Search for the biaxial strain in the (001) plane that gives SiSnTe (P4/nmm) a target volume per atom

The biaxial strain in the (001) plane is to be found at which SiSnTe (P4/nmm) has a volume per atom of 26.79 Å³, within 0.03 Å³. Calculations are done with rev-vdW-DF2 in CP2K. The available settings are limited to 0, +0.8, +1.6 and +2.4 %.

At +1.6 %, the first result is 26.99 Å³. So far the result is too high. It is known that stretching a crystal usually gives it more volume. The next setting was therefore +0.8 %, which gave 26.77 Å³. This is close enough to the target. The search was completed in two runs. By interpolation, the exact target of 26.79 Å³ corresponds to about +0.873 %.